### Adjustment of the band gap of Al2Ga3InN6 (Cm) through the biaxial strain in the (001) plane

For Al2Ga3InN6 (Cm), the biaxial strain in the (001) plane is sought at which a band gap of 2.04 eV is obtained, with a tolerance of 0.01 eV. All runs were carried out with LDA in Quantum ESPRESSO. Only the settings -3, -1.5, 0, +1.5 and +3 % could be sampled in the runs.

Starting at +1.5 %, the calculation yields 1.95 eV.

With the value too low and the direction of change not yet known, a second setting, 0 %, is tried. This gives 2.00 eV.

The straight line through the two latest values crosses the target at roughly -1.2 %. Accordingly, -1.5 % is chosen as the nearest available setting, and 2.04 eV is obtained.

This result meets the target within the tolerance. The search was accordingly concluded, three runs having been made in all.